### Finding the biaxial strain in the (110) plane that gives Zn2SeS (P-4m2) a target maximum zone-centre phonon frequency without LO shift

Which biaxial strain in the (110) plane gives Zn2SeS (P-4m2) a maximum zone-centre phonon frequency without LO shift of 307.1 cm⁻¹, within 0.6 cm⁻¹? We address this with revPBE+D3 calculations in SIESTA. Calculations are available only at 0, +0.8, +1.6 and +2.4 %.

We begin with 0 %, which gives 313.8 cm⁻¹. At the edge of the available range, the first setting gives a value above the target. The search is thus restricted to one side. Setting +1.6 % is tried next and yields 302.4 cm⁻¹.

A straight line through the last two runs reaches the target near +0.94 %. The nearest available setting is +0.8 %. It gives 307.2 cm⁻¹. The search is complete after three runs, as this result lies within the tolerance.